Which of 11 crystals of space group Cm has a band gap of 2.74 eV within 0.10 eV? Band gap is calculated one candidate at a time with HSE06@PBE in GPAW 26.7.0. Crystal structures relaxed with r2SCAN before these calculations.

Each candidate with its mean atomic mass, known beforehand:

```
candidate	mean atomic mass (u)
Ga2InSbAsP	80.3
MgCd2HgS4	72.2
Mg3ZnSeS3	39.2
Al2Ga3InSb6	92.4
HgPb3Se2S2	130.5
Ga6SbAs3P2	68.9
AlGa3InSbAs4	77.2
AlGaB2N4	21.8
Al2GaInSb2P2	68.0
ZnCd5SeS5	72.2
Cd4Te3Se	113.9
```

For crystals of space group Cm, earlier results link a higher mean atomic mass mostly to a smaller band gap. The choice of candidates follows this. The first candidate, Al2GaInSb2P2, gives 0.62 eV. Since the target is undershot, the next candidate is AlGaB2N4, whose mean atomic mass is lower at 21.8 u, and it returns 5.45 eV. The last two results, joined linearly, point to a mean atomic mass of about 47.7 u. Of those left, Mg3ZnSeS3 is closest (39.2 u). Result 3.65 eV. The results and the search rule point to a mean atomic mass between 39.2 u and 68.0 u. No untried candidate falls inside that range, so the search stops here. The closest was Mg3ZnSeS3, at 3.65 eV.